### Lattice parameter a of AlGaIn2Se6 (P-6m2) as a function of pressure

At which pressure does AlGaIn2Se6 (P-6m2) reach a lattice parameter a of 4.143 Å, within 0.001 Å? Runs with PET-MAD-S 1.6+D3(BJ) in UPET answer this. Runs are possible only at 0, 0.5, 1 and 1.5 GPa.

The starting run, at 1 GPa, yields 4.123 Å. As pressure usually shortens the lattice parameters, a value that is too low calls for a step toward 0 GPa. That run gives 4.143 Å. Close enough to the target of 4.143 Å. Search finished.